## Which pressure gives Mo2SiGe3 (Pm) the density we want?

For Mo2SiGe3 (Pm), which pressure gives a density of 8.220 g/cm³, within 0.030 g/cm³? I find out by running CHGNet 0.3.0 calculations in the chgnet package. I can only run the calculations at 0, 5, 10 and 15 GPa, so the answer must be picked from these settings.

I start at 0 GPa and get 7.755 g/cm³. The current result is too low. I use the fact that pressure raises the density to choose the side, and run 5 GPa. The result is 8.014 g/cm³. The linear estimate from the last two runs is about 9.0 GPa. I use 10 GPa, the nearest available setting, which gives 8.233 g/cm³. That is within the tolerance, which ends the search.